The aim was to identify the pressure at which LiCoO2 (R-3m) has a minimum direct gap of 1.054 eV, within 0.005 eV. To this end, LDA calculations were carried out with FLEUR. The crystal structures had been relaxed beforehand with PBEsol. The search is limited to the values 0, 5, 10 and 15 GPa, at which calculations can be performed.

The search was started at 5 GPa, where 0.989 eV was found. The first result is below the target, so a second point at 10 GPa was calculated to find the direction of change. A value of 1.024 eV was obtained.

The target is reached at about 14.3 GPa according to a straight line through the last two results. At 15 GPa, the closest available setting, 1.057 eV was found. With this value, the target is reproduced within the tolerance, and the search was terminated.